# Using the pressure to bring the lattice parameter a of Ge5TeSe4 (C2/m) to a chosen value

We used UPET with PET-OMat-S to work out which pressure gave Ge5TeSe4 (C2/m) a lattice parameter a of 13.2906 Å, allowing 0.0080 Å either way. Only the settings 0, 0.5, 1, 1.5 and 2 GPa are admissible for the calculations.

To begin with we ran at 1 GPa, and the result was 13.3702 Å.

Since pressure usually shortens the lattice parameters, and our value was too high, we went to 1.5 GPa next. It came out at 13.3303 Å.

We drew a straight line through the last two points, which hit the target near 2.00 GPa. We ran at 2 GPa, the closest setting we had, and got 13.2932 Å.

That fell inside the tolerance, and we were done after three runs.